Aim of this series: the biaxial strain in the (0001) plane giving MgTe (wurtzite) a volume per atom of 34.18 Å³ within 0.06 Å³, found from runs with r2SCAN in GPAW. The runs were limited to -1, 0, +1 and +2 %. No other settings were possible.

Started at 0 %. Result: 33.80 Å³.

So far the result was too low. It is known that stretching a crystal usually gives it more volume. On that basis +1 % was chosen next. It gave 34.20 Å³.

The result lay within the tolerance, so the search stopped there.

For exactly 34.18 Å³, interpolation between the runs gave a setting of about +0.95 %.